We ask at which share of Sn replaced by Pb the lattice parameter c of CoSn2 (I4/mcm) reaches 5.62 Å, within 0.01 Å, and answer this with calculations using PBEsol in the unnamed code. Runs are available at 0, 25, 50, 75 and 100 % and at no other settings.

A first run at 50 % returns 5.52 Å. The value lies below the target. One run alone does not reveal the direction, so we try 75 % next and obtain 5.58 Å.

The linear estimate from the last two runs points to about 92 %. We run the nearest available setting, 100 %, and obtain 5.62 Å. This meets the target of 5.62 Å within the tolerance, so no further runs are needed.